Goal: find the shear strain between [100] and [010] that gives MgZrTiO5 (Amm2) an effective hole mass of 2.98 mₑ, to within 0.01 mₑ. Each run is an LDA calculation in CP2K. Before the calculations, the structures were relaxed with r2SCAN. The search is limited to 0, +1.5, +3 and +4.5 %. Runs at other settings are not possible.

At 0 %, the first run gives 2.88 mₑ. The first run used an end setting and gave a value that was too low. Only settings on one side remain. The next is +3 %, which gives 2.92 mₑ. Still short of the target. We go on to +4.5 %, which gives 2.98 mₑ. This lies within the tolerance of the target. The search took three runs.

The table below lists all runs in the order they were made.

```
strain (%)  hole mass (mₑ)
0                     2.88
3                     2.92
4.5                   2.98
```